Worked example: which pressure yields the wanted mean nearest-neighbour distance for Mg (hcp)

We want the pressure at which Mg (hcp) has a mean nearest-neighbour distance of 3.166 Å. A deviation of up to 0.002 Å is acceptable. The calculations use MEAM in LAMMPS. Runs are possible only at the settings 0, 0.5, 1 and 1.5 GPa.

The first run is at 0 GPa. It gives 3.191 Å.

Physics helps here: pressure usually brings the atoms closer together. The current value is too high. So we move to 1 GPa. Its result is 3.165 Å.

The tolerance is met. The search took two runs.

The exact target of 3.166 Å would correspond, by interpolation, to about 0.962 GPa.